Here's a search for the pressure at which Ba3Ti2SnO9 (P4/mmm) has a density of 6.61 g/cm³ (tolerance 0.03 g/cm³). All runs are rigid-ion Morse, done in LAMMPS. Only 0, 4, 8 and 16 GPa are available as settings for the runs, so intermediate values can't be checked directly.

I started at 0 GPa and got 6.44 g/cm³.
As the value is too low and pressure raises the density, the search shifts to 8 GPa. That run gave 6.74 g/cm³.
From the last two runs, a linear estimate gives about 4.5 GPa. The next run is at 4 GPa, the closest setting available, and it gives 6.60 g/cm³.
This one is inside the tolerance, which ends the search.

For reference, this table lists every run from above in the order they were done.

```
pressure (GPa)  density (g/cm³)
0                          6.44
8                          6.74
4                          6.60
```